Which of 10 films with (11-20) faces that contain fluorine has a surface energy of 0.38 J/m² within 0.03 J/m²? To answer this, candidates were calculated one after another using r2SCAN as implemented in VASP. For reference, the values of mean nearest-neighbour distance obtained in earlier calculations are summarised below for all candidates.

| candidate | crystal structure | film | mean nearest-neighbour distance (Å) |
|---|---|---|---|
| CsSbF6(11-20) | R-3 | 3.8 Å | 2.04 |
| LuF3(11-20) | P-3m1 | 3.9 Å | 2.14 |
| LaSeF(11-20) | P6_3/mmc | 8.4 Å | 2.57 |
| NaBiF4(11-20) | R-3m | 6.0 Å | 2.25 |
| KAsF6(11-20) | R-3 | 3.7 Å | 1.86 |
| BaAgF6(11-20) | R-3m | 7.5 Å | 2.08 |
| PbClF(11-20) | P6_3/mmc | 6.4 Å | 2.52 |
| Ag2F(11-20) | CdI2 type | 4.4 Å | 2.41 |
| RbAsF6(11-20) | R-3 | 7.6 Å | 1.89 |
| CsAsF6(11-20) | R-3 | 7.4 Å | 1.91 |

For films with (11-20) faces that contain fluorine, earlier calculations indicate that the surface energy is mostly higher where the mean nearest-neighbour distance is larger. This relation informed the order in which candidates were examined.

The first candidate is Ag2F(11-20), for which the surface energy comes out at 0.84 J/m². Since the result is too high, a candidate with a smaller mean nearest-neighbour distance was selected, namely CsAsF6(11-20) (1.91 Å), which gives 0.10 J/m². The last two results, connected by a straight line, point to a mean nearest-neighbour distance of around 2.10 Å. Of those remaining, BaAgF6(11-20) lies nearest at 2.08 Å and yields 0.20 J/m². Being below the target, this result points to a larger mean nearest-neighbour distance. NaBiF4(11-20), with 2.25 Å, was therefore calculated next and gives 0.38 J/m². Its value matches the target of 0.38 J/m² within the tolerance, so this is the crystal being looked for.